## Selecting one of the crystals of space group P-3m1 by its longitudinal speed of sound

Which of 13 crystals of space group P-3m1 has a longitudinal speed of sound of 6.40 km/s, within 0.20 km/s? The longitudinal speed of sound is calculated for one candidate at a time with MACE-MPA-0 in MACE 0.3.16. Earlier calculations provide the volume per atom for all candidates, shown in the table.

| candidate | volume per atom (Å³) |
|---|---|
| HfTi2N3 | 10.32 |
| Zr2CN4 | 12.82 |
| MgCdTe2 | 27.87 |
| NiCu3Ru2 | 12.61 |
| ScGa2InO6 | 11.68 |
| Al3Co2Ir | 12.42 |
| LaSi2Ge2 | 21.84 |
| BaSr2Sn3O9 | 14.14 |
| MgCdSe2 | 22.50 |
| Gd2O3 | 14.43 |
| LaIn2BiO6 | 15.88 |
| In2AgAu2 | 22.07 |
| Pb6Te5Se | 34.50 |

Earlier results for crystals of space group P-3m1 show that those with a larger volume per atom mostly have a lower longitudinal speed of sound. This guides the choice of the next candidate. The first candidate is LaSi2Ge2, with a longitudinal speed of sound of 4.02 km/s. That is too low, so a crystal with a smaller volume per atom comes next: HfTi2N3, whose volume per atom is 10.32 Å³. It gives 7.32 km/s. Joining the last two results with a straight line points to a volume per atom of roughly 13.53 Å³. Of those left, BaSr2Sn3O9, at 14.14 Å³, is nearest. It gives 6.18 km/s. By a linear estimate from the last two results, the target lies near a volume per atom of 13.40 Å³. The closest remaining candidate is Zr2CN4 (12.82 Å³), which gives 6.21 km/s. With this result the target is met, and the search among the crystals is complete.